**Looking among crystals of space group Pmc2_1 for a given mean nearest-neighbour distance**

To find a crystal with a mean nearest-neighbour distance of 1.9675 Å, within 0.0200 Å, among 11 crystals of space group Pmc2_1, we calculate the mean nearest-neighbour distance of the candidates one by one, with PBEsol in Quantum ESPRESSO 7.5.

For every candidate we already have the mean atomic mass, and the table gives it.

```
candidate,mean atomic mass (u)
ZnCdO2,52.45
CoNiSiGe,54.59
Pd2SiGe,78.39
AlSbN2,44.19
Pt2SiGe,122.72
Ni2SiGe,54.53
InHgSnO4,71.16
FePdB2,45.97
NiRuGe2,76.26
CoNi3Si4,43.42
FePtB2,68.14
```

We are guided by earlier results for crystals of space group Pmc2_1, in which those with a higher mean atomic mass mostly show a larger mean nearest-neighbour distance.

1. First we calculate NiRuGe2 and obtain 2.3826 Å.
2. The result exceeds the target. Next comes AlSbN2, with a lower mean atomic mass of 44.19 u, and it gives 1.9115 Å.
3. The straight line through the two most recent results meets the target at a mean atomic mass near 48.00 u. So FePdB2 is next, at 45.97 u, and it gives 1.9651 Å.

So this is the crystal in question, and no further candidates need to be checked.